## Finding the share of Sn replaced by Hf that gives GeSn5N8 (Pm) a set formation energy

We look for the share of Sn replaced by Hf that brings the formation energy of GeSn5N8 (Pm) to -0.756 eV/atom, to within 0.070 eV/atom, with PET-OMat-S+D3(BJ) calculations run in UPET 0.3.1. No setting other than 0, 20, 60, 80 and 100 % can be run.

A first calculation at 20 % yields -0.157 eV/atom. The result is above the target, and the direction to move is not yet known. A run at 80 % gives -1.066 eV/atom.

From a straight line through the last two points, the target lies at about 60 %. At 60 %, the nearest available setting, the run gives -0.756 eV/atom. The result is close enough to -0.756 eV/atom, and the search ends here.

Below are the runs described above, in order of execution.

| share replaced (%) | formation energy (eV/atom) |
|---|---|
| 20 | -0.157 |
| 80 | -1.066 |
| 60 | -0.756 |